Out of 15 single layers, I wanted one whose minimum direct gap came to 2.962 eV within 0.090 eV. I ran rVV10 calculations in the unnamed code, one candidate after another.

Earlier calculations had given the mean nearest-neighbour distance for every candidate, listed below.

| candidate | mean nearest-neighbour distance (Å) |
|---|---|
| Bi3SbTe5Se | 3.03 |
| GeBi2Te3Se | 3.01 |
| BiSb5Te6Se3 | 3.03 |
| GaAsP2Se6 | 2.38 |
| Sn3Se3S | 2.70 |
| InSbS | 2.67 |
| ZnMoO4 | 1.85 |
| BN | 1.45 |
| Al2Bi2As3Br3 | 2.53 |
| PtSnSe4 | 2.60 |
| In2SiS3 | 2.40 |
| PbAs2Te2Se2 | 2.91 |
| SnBiSbTe4 | 3.13 |
| PdN2O6 | 1.35 |
| MoTe4Br | 2.82 |

Earlier results for single layers showed that those with a larger mean nearest-neighbour distance mostly had a smaller minimum direct gap, so I used that to guide the choice.

I started with SnBiSbTe4, which gave 0.834 eV. The result was below the target, so the next candidate needed a smaller mean nearest-neighbour distance. I chose GaAsP2Se6 (2.38 Å), which gave 1.131 eV. The result fell short, so the next pick was BN, which has a smaller mean nearest-neighbour distance (1.45 Å). That gave 4.669 eV. From a linear estimate based on the last two results, the target corresponded to a mean nearest-neighbour distance of roughly 1.90 Å. The closest remaining candidate was ZnMoO4, at 1.85 Å, which gave 2.996 eV. The result was within the tolerance, so the search among the crystals ended here after four runs.